Task: among 12 crystals of space group P4/mmm, find one with an elastic constant C11 of 267.10 GPa, within 10.00 GPa. Each candidate is calculated separately with SevenNet-0 in SevenNet.

From earlier calculations, the volume per atom is already known for each candidate:

```
candidate	volume per atom (Å³)
TbY2ClO4	17.25
Mn3Al6CoCu2	12.90
ZrInCN	12.93
HfTa2NbMo4	17.29
Co6NiPt	11.53
La2NiSiO6	11.31
CaCuO2	12.00
Sc3InN4	11.82
CdGeSe2	23.20
CoCuMo2	13.13
Ba2RuSnO6	14.15
Mg6ZnSn	21.62
```

The choice is guided by earlier results for crystals of space group P4/mmm, where a lower elastic constant C11 is mostly found together with a larger volume per atom.

1. The search begins with Mg6ZnSn, whose elastic constant C11 is 54.61 GPa.
2. Since the result is too low, we pick a crystal with a smaller volume per atom, namely CaCuO2 (12.00 Å³), and get 268.28 GPa.

That is within the tolerance, so this crystal is the answer, found after two runs.